Using biaxial strain in the (001) plane to adjust the mean nearest-neighbour distance of Fe3Ni4Hg (Pmmm)

Calculations with PET-OMat-S in UPET 0.3.1 are used to answer one question: at which biaxial strain in the (001) plane does Fe3Ni4Hg (Pmmm) reach a mean nearest-neighbour distance of 2.5024 Å, within 0.0006 Å? Runs can only be made at -0.8, 0, +0.8 and +1.6 %.

We start at -0.8 %. The result is 2.4973 Å. Here the result is too low. Since stretching a crystal usually moves its atoms apart, we can tell where to look rather than guess. The next run uses +0.8 %, and it yields 2.5061 Å. Following the straight line through the last two runs leads to about +0.13 %. So the next run is at 0 %, which yields 2.5020 Å. We are now within the tolerance, and the search is complete.

All runs mentioned above are shown in the table below. Their order follows the order of the work.

```
strain (%)  mean nearest-neighbour distance (Å)
-0.8                                     2.4973
0.8                                      2.5061
0                                        2.5020
```